Finding the right electron affinity among films that contain tellurium

Here the search runs over 12 films that contain tellurium: the aim is an electron affinity of 3.4 eV, within 0.1 eV, and each candidate is calculated on its own with PBEsol in the unnamed code.

Earlier calculations already give the band gap of each candidate, as the table below shows.

```
candidate,crystal structure,film,band gap (eV)
Hg2TeSe(11-20),P3m1,11.2 Å,0.493
GeSnTe2(11-20),R3m,4.3 Å,0.482
ReMoTe2S2(110),Imm2,10.1 Å,0.147
Pb3TeSeS(11-20),P3m1,8.7 Å,1.062
Mg2CdHgTe4(11-20),P3m1,4.6 Å,2.256
TlAgTe(010),Pnma,7.3 Å,0.516
ZnCdTe2(11-20),P3m1,13.3 Å,1.490
PbTe(001),rock salt,12.9 Å,1.010
Cd5Te3Se2(100),I-4m2,6.7 Å,1.244
MgZn4Te5(11-20),R3m,8.7 Å,1.939
Cd2TeSe(11-20),P3m1,6.7 Å,1.720
ZrInAgTe3(010),P2_1/m,4.1 Å,0.981
```

Looking at earlier results for films that contain tellurium, a larger band gap generally comes with a smaller electron affinity. This trend, limited to films that contain tellurium, shapes the search.

The first candidate is Cd2TeSe(11-20), with an electron affinity of 3.9 eV. Too high, so we turn to a larger band gap, choosing Mg2CdHgTe4(11-20) (2.256 eV), which gives 3.3 eV. That settles it: this is the crystal that meets the target of 3.4 eV.